Matching a wanted ionisation energy within a set of films with (001) faces

We looked for a crystal with an ionisation energy of 6.026 eV, within 0.080 eV, among 8 films with (001) faces. Each candidate was calculated in turn with PBE in GPAW. The crystal structures had been relaxed beforehand with PBEsol.

For each candidate, the band gap was available from previous calculations, as the table shows.

| candidate | crystal structure | film | band gap (eV) |
|---|---|---|---|
| AlHO2(001) | Pa-3 | 4.8 Å | 4.33 |
| TaInO4(001) | – | 8 Å, O at the surface | 2.65 |
| Li3Cu2I5(001) | – | 15 Å, Cu at the surface | 0.43 |
| AlN(001) | rock salt | 10.1 Å | 3.35 |
| Na2SO4(001) | Fddd | 15.4 Å | 4.93 |
| Ta2VN5(001) | – | 10 Å, V at the surface | 0.97 |
| Ta3In3Te4O8(001) | – | 8 Å, Te at the surface | 0.19 |
| Zr3Hf2O10(001) | – | 8 Å, Hf at the surface | 3.05 |

For films with (001) faces, earlier work had found that the ionisation energy tended to be higher when the band gap was larger. This served as a guide in choosing candidates.

Starting with AlN(001), the calculation gave 4.764 eV.

The value lay below the target. The next candidate therefore had a larger band gap: Na2SO4(001), with 4.93 eV, which gave 6.990 eV.

A straight line through the last two results put the target at a band gap of about 4.25 eV. Of the candidates left, AlHO2(001) came nearest, at 4.33 eV, and it gave 6.756 eV.

After three runs, the search was brought to a close with no crystal found. The results gathered up to that point, read according to the guiding rule, placed the band gap of the sought crystal between 3.35 eV and 4.33 eV. No remaining candidate had a value in that interval, and the closest result had been 6.756 eV for AlHO2(001).